**Finding the biaxial strain in the (110) plane that gives CaF2 (fluorite) a chosen volume per atom**

Here the task is to find the biaxial strain in the (110) plane that brings the volume per atom of CaF2 (fluorite) to 12.87 Å³, with a tolerance of 0.05 Å³. The runs are done with SCAN+rVV10 in VASP. Keep in mind that the only settings I am able to compute are -3, -1.5, 0, +1.5 and +3 %.

The first run, at 0 %, gives 13.34 Å³.
The current result is too high. I use the fact that stretching a crystal usually gives it more volume, so -1.5 % is the natural next step. It gives 13.11 Å³.
A linear estimate based on the last two runs points to about -3.1 %. At -3 %, the nearest available setting, the result is 12.87 Å³.
That is within the tolerance, so I stop here.